This section searches 12 crystals that contain tantalum for one whose Debye temperature is 592.2 K, within 10.0 K. Each candidate is calculated in turn with HSE06 in the unnamed code.

For each candidate, the mean nearest-neighbour distance is already known from earlier calculations and is given below.

```
candidate  structure  mean nearest-neighbour distance (Å)
TaB        rock salt                               2.2881
TaNb2Mo3      P4/mmm                               2.7730
Ta2Ni         I4/mcm                               2.5561
ZrTaV4          Pmma                               2.6097
TaAl10W         P312                               2.7561
Ta4NiPt         I422                               2.6193
Ta2VC3         P-3m1                               2.1583
TaN          WC type                               2.2189
Ti7TaC4          R3m                               2.0862
ZrTaN2          Pmma                               2.2327
Y2TaAs3O        Immm                               2.4637
Ta3MoN4        P-6m2                               2.2015
```

Since earlier results for crystals that contain tantalum show that those with a larger mean nearest-neighbour distance mostly have a lower Debye temperature, the mean nearest-neighbour distance of each candidate offered a guide to where its Debye temperature would lie.

For the first candidate, Ta3MoN4, the calculated Debye temperature is 623.0 K.

With the value too high, a candidate with a larger mean nearest-neighbour distance follows. ZrTaN2, whose mean nearest-neighbour distance is 2.2327 Å, gives 594.9 K.

This is the crystal sought, since its result meets the target of 592.2 K.